Which of 11 films that contain tantalum has a density of states near the Fermi level of 1.389 states/eV per atom, within 0.020 states/eV per atom? To find out, the density of states near the Fermi level is calculated with PBE in VASP 6.6.1 for one candidate at a time.

For every candidate the mean nearest-neighbour distance is already known from earlier calculations. The table below collects these values.

| candidate | crystal structure | film | mean nearest-neighbour distance (Å) |
|---|---|---|---|
| TaWCO(11-20) | P3m1 | 9.1 Å | 1.98 |
| TaNbN2(11-20) | P-6m2 | 5.9 Å | 2.11 |
| TaVC2(110) | P4/mmm | 4.4 Å | 2.07 |
| TaReSi4(100) | C2/m | 7.9 Å | 2.54 |
| Ta4Nb2C3(10-10) | – | 8 Å, Nb at the surface | 2.15 |
| Ta2W3(110) | – | 11 Å, Ta at the surface | 2.75 |
| TaNbVC3(010) | Imm2 | 6.6 Å | 2.11 |
| TaNb2(001) | Fmmm | 21.1 Å | 2.83 |
| TiTaSiGe(100) | Pmmn | 7.2 Å | 2.56 |
| TaWN2(11-20) | P-6m2 | 8.7 Å | 2.13 |
| TaSi2(0001) | P6_222 | 11.0 Å | 2.59 |

For films that contain tantalum, earlier results link a larger mean nearest-neighbour distance to a higher density of states near the Fermi level in most cases. The choice of the next candidate follows this rule.

The search starts with TaVC2(110). Its density of states near the Fermi level is 0.505 states/eV per atom. The result lies below the target. The next candidate therefore has a larger mean nearest-neighbour distance, namely TaNb2(001) at 2.83 Å, and gives 1.387 states/eV per atom. Here the target of 1.389 states/eV per atom is met, and the crystal in question has been found after two runs.